This exercise finds the biaxial strain in the (100) plane giving Ga5Bi3P2 (Imm2) a density of 6.672 g/cm³, within 0.020 g/cm³. All runs are PET-OMAD-S calculations in UPET. Only the settings -4.5, -3, -1.5 and 0 % are available for runs.

Starting at 0 % gives 6.555 g/cm³. It is known that stretching a crystal usually lowers its density. The value so far is too low, so the next run uses -3 %, with a result of 6.785 g/cm³. Fitting a straight line to the last two results puts the target near -1.5 %. The run at -1.5 %, the nearest setting, gives 6.671 g/cm³. The deviation from the target of 6.672 g/cm³ is within the tolerance, so no further runs are needed.